Using GPAW 26.7.0 at the RPBE level, I search 13 crystals that contain lead for a band gap of 0.80 eV, with a tolerance of 0.10 eV, calculating one candidate at a time. For the crystal structures, I relied on a prior relaxation performed with PBEsol. Below, the candidates are listed with their mean atomic mass, which is already known.

| candidate | mean atomic mass (u) |
|---|---|
| SnPbO3 (P4mm) | 74.78 |
| SiGePbN4 (I2_12_12_1) | 51.99 |
| BaZr2PbO6 (P4/mmm) | 62.30 |
| Ba2CaTi4PbO12 (I4mm) | 45.27 |
| ZnPdPb8 (C222) | 182.94 |
| WGePbO6 (P2) | 62.18 |
| BaTi2PbO6 (P4mm) | 53.63 |
| HfRuPb2O6 (I4/m) | 79.00 |
| PbS (rock salt) | 119.63 |
| HgPb2Cl6 (I4/mmm) | 91.97 |
| RuSnPb2O6 (I4/m) | 73.02 |
| Ti2SnPb3O9 (P4/mmm) | 65.34 |
| HfTiPb2O6 (Pmm2) | 73.68 |

Earlier results for crystals that contain lead show that those with a higher mean atomic mass mostly have a smaller band gap. I use this trend to guide the choice of the next candidate. I begin with Ba2CaTi4PbO12 and find a band gap of 1.88 eV. Too high. A crystal with a higher mean atomic mass comes next, namely SnPbO3 at 74.78 u, which gives 1.41 eV. A linear estimate from the last two points gives a mean atomic mass of about 113.08 u. I therefore calculate PbS, with 119.63 u the closest remaining, and get 0.35 eV. From a linear estimate based on the last two results, I expect the target near a mean atomic mass of 100.59 u. The nearest remaining candidate is HgPb2Cl6, at 91.97 u, which yields 0.85 eV. I therefore take this crystal as the one I was looking for, since its result meets the target within the tolerance. In total I made four runs.